Screening crystals of the Cu3Au type that contain palladium by their lattice parameter a

Here we search 13 crystals of the Cu3Au type that contain palladium for one whose lattice parameter a comes to 3.8653 Å within 0.0100 Å. Calculations with PBEsol in VASP 6.6.1 are run for one candidate at a time.

The mean atomic mass is already known for every candidate and is listed in the table below.

| candidate | mean atomic mass (u) |
|---|---|
| Fe3Pd | 68.5 |
| VPd3 | 92.6 |
| LuPd3 | 123.6 |
| Pd3Ge | 98.0 |
| AlPd3 | 86.6 |
| LaPd3 | 114.5 |
| AuPd3 | 129.1 |
| Pd3Pb | 131.6 |
| Li3Pd | 31.8 |
| GaPd3 | 97.2 |
| Ni3Pd | 70.6 |
| Pd3Sn | 109.5 |
| Pd3Ru | 105.1 |

For crystals of the Cu3Au type that contain palladium, earlier results show that the mean atomic mass and the lattice parameter a mostly rise together, so that a higher mean atomic mass goes with a larger lattice parameter a. We used this trend to pick the next candidate. The calculation for Pd3Sn, the first candidate, gives 3.9742 Å. We need to bring the value down, so the next crystal should have a lower mean atomic mass. We pick AlPd3 (86.6 u) and get 3.8484 Å. Drawing a straight line through the last two results, we expect the target near a mean atomic mass of 89.7 u. The closest remaining candidate is VPd3 (92.6 u), which yields 3.8369 Å. The result for VPd3 does not fit the rule of thumb, since it lies further from the target than before. More than the mean atomic mass must play a part, so we keep searching. Since we are below the target, we look for a higher mean atomic mass. For Pd3Ge it is 98.0 u, and the result is 3.8681 Å. That matches the target of 3.8653 Å, and so this crystal is the one sought. The search took four runs in total.